This search aims to identify, among 13 films that contain niobium, one whose density of states near the Fermi level equals 0.877 states/eV per atom within 0.040 states/eV per atom. The density of states near the Fermi level of each candidate is computed individually with PBE in Quantum ESPRESSO 7.5.

The mean nearest-neighbour distance of each candidate is known from earlier calculations and is listed below.

```
candidate            crystal structure                    film  mean nearest-neighbour distance (Å)
Nb5VN3(010)                         Cm                  18.2 Å                                 2.08
NbC(110)                   zinc blende                   3.4 Å                                 2.01
NbW2Mo2(010)                        Cm                   4.5 Å                                 2.58
Zr2Ti2NbN5(100)                   C2/m                  18.2 Å                                 2.11
TiNb2Mo(010)                         –  9 Å, Ti at the surface                                 2.76
HfNbCN(110)                     P4/mmm                  11.2 Å                                 2.19
TaNb(010)                         Cmme                   7.0 Å                                 2.81
Nb2CN(100)                        C2/m                  20.0 Å                                 2.17
Nb3VC2N2(11-20)                  P-6m2                   9.1 Å                                 2.05
NbAl3Pt2(110)                   Pmc2_1                   7.4 Å                                 2.50
NbPd2MoSi2(100)                 Pmn2_1                   7.4 Å                                 2.45
Nb3Mn3Sn2As4(10-10)                  –  9 Å, Sn at the surface                                 2.54
NbW2(010)                         Cmmm                   9.1 Å                                 2.72
```

In earlier results for films that contain niobium, the densities of states near the Fermi level and mean nearest-neighbour distances mostly rise together: a larger mean nearest-neighbour distance goes with a higher density of states near the Fermi level. The search draws on this.

For TaNb(010), the first candidate, the result is 1.441 states/eV per atom. As the value is too high, a candidate with a smaller mean nearest-neighbour distance is selected, namely NbPd2MoSi2(100), with 2.45 Å. Its result is 0.734 states/eV per atom. The result lies below the target. Moving to a larger mean nearest-neighbour distance, the next candidate is Nb3Mn3Sn2As4(10-10) (2.54 Å), which gives 0.827 states/eV per atom. The straight line defined by the two most recent results reaches the target at a mean nearest-neighbour distance near 2.59 Å. Accordingly, NbW2Mo2(010) is calculated next, its mean nearest-neighbour distance of 2.58 Å being the closest among those left. The result is 1.187 states/eV per atom. The search is concluded without a match. On the basis of the results so far and the rule guiding the search, the desired crystal should have a mean nearest-neighbour distance between 2.54 Å and 2.58 Å, yet none of the untried candidates falls within that interval. The closest result was that of Nb3Mn3Sn2As4(10-10), at 0.827 states/eV per atom.